Setting the volume per atom of HfTa3NbC5 (I4mm) through the choice of biaxial strain in the (100) plane

Task: find the biaxial strain in the (100) plane at which HfTa3NbC5 (I4mm) has a volume per atom of 11.341 Å³ ± 0.020 Å³, using SevenNet-l3i5 in SevenNet. Only -1.5, -0.75, 0, +0.75 and +1.5 % are available as settings for the runs.

We start at +0.75 % and obtain 11.658 Å³. The current result is too high. Because stretching a crystal usually gives it more volume, the step goes to 0 %. It gives 11.552 Å³.

From a straight line through the last two points, the target lies at about -1.49 %. At -1.5 %, the nearest available setting, the run gives 11.341 Å³. That meets the target 11.341 Å³ within the tolerance. Search complete after three runs.